The ionisation energy across films that contain selenium: finding a match

Our goal is a crystal with an ionisation energy of 6.304 eV, within 0.070 eV, among 15 films that contain selenium. With HSE06@PBE in GPAW, we calculate one candidate at a time until we find one. The structures entering these calculations come from an earlier relaxation with PBE.

The following table shows the band gap for each candidate, as obtained in earlier calculations.

| candidate | crystal structure | film | band gap (eV) |
|---|---|---|---|
| NaBiSe2(001) | Fd-3m | 9.1 Å | 1.846 |
| GaTlTeSe(100) | P4/mbm | 8.5 Å | 1.192 |
| CdSe(110) | zinc blende | 8.8 Å | 2.062 |
| Mg2Zn3SnSe3S3(10-10) | P31m | 12.1 Å | 2.163 |
| In2Se3(100) | Imm2 | 6.2 Å | 2.300 |
| MgZn3Se2S2(11-20) | P3m1 | 10.0 Å | 3.133 |
| Mg2Cd2TeSe3(11-20) | P3m1 | 11.0 Å | 2.426 |
| Zn3Te2Se(10-10) | – | 11 Å, Se at the surface | 2.196 |
| BaSeS(010) | Cc | 9.8 Å | 2.177 |
| Ga2SeS2(100) | Imm2 | 7.5 Å | 3.207 |
| ZnCd2SeS2(11-20) | P3m1 | 6.2 Å | 2.661 |
| CaSeO3(110) | Pnma | 7.8 Å | 5.573 |
| Pb6SeS5(10-10) | P-3m1 | 3.7 Å | 1.560 |
| CaSe(001) | rock salt | 11.9 Å | 3.378 |
| ZnCdSeS(11-20) | P3m1 | 4.1 Å | 3.435 |

Among films that contain selenium, earlier results show that the ionisation energy is mostly higher when the band gap is larger, which gives us a sensible order in which to test the candidates.

We start with Ga2SeS2(100), whose ionisation energy comes out as 6.845 eV. Since we are above the target, the next candidate should have a smaller band gap. We choose Mg2Cd2TeSe3(11-20), whose band gap is 2.426 eV, and get 6.283 eV. With this result the search is over, because this crystal is the one being sought.